The task is to find, among 11 crystals that contain molybdenum, a crystal whose elastic constant C44 is 201.94 GPa within 7.00 GPa. The calculations use PET-OMAD-S in UPET. They are done one candidate at a time.

The following table lists the formation energy of the candidates. All values come from earlier calculations.

\begin{tabular}{lr}
\hline
candidate & formation energy (eV/atom) \\
\hline
Mo2SbAs (P-6m2) & -0.0554 \\
HfWMoC3 (P3m1) & -0.2833 \\
TiMo3CN3 (P3m1) & -0.8131 \\
ZrNb2Mo3N6 (P3m1) & -0.9315 \\
TiRu2Mo (P4/mmm) & -0.2698 \\
TiNbMo2 (F-43m) & -0.0922 \\
ZrMoCN (P4/mmm) & -0.8561 \\
Al10WMo (P312) & -0.1853 \\
Mo6SbSe8 (R-3) & -0.4659 \\
AlMoN2 (R-3m) & -0.9040 \\
MoSiC2 (P6\_3mc) & 0.2730 \\
\hline
\end{tabular}

Earlier results on crystals that contain molybdenum help here. Where the formation energy is higher, the elastic constant C44 is mostly lower. The next candidate is chosen on this basis.

1. First candidate: MoSiC2, with an elastic constant C44 of 49.44 GPa.
2. Below the target, so we move to a lower formation energy. Mo6SbSe8 (-0.4659 eV/atom) yields 41.22 GPa.
3. The result for Mo6SbSe8 moved away from the target, against the rule of thumb. So the formation energy is not all that counts. The search continues. We are below the target. We pick a crystal with a lower formation energy. That is ZrNb2Mo3N6, with -0.9315 eV/atom, and it gives 209.98 GPa.
4. Linear estimate from the last two results: formation energy about -0.9093 eV/atom. Closest remaining candidate AlMoN2 (-0.9040 eV/atom) gives 249.84 GPa.
5. The rule of thumb does not hold for AlMoN2. Its result moved away from the target. Clearly, the formation energy is not the only factor. We are above the target. We pick a crystal with a higher formation energy. That is TiMo3CN3, with -0.8131 eV/atom, and it gives 200.00 GPa.

This is the crystal we wanted. No further candidates are needed.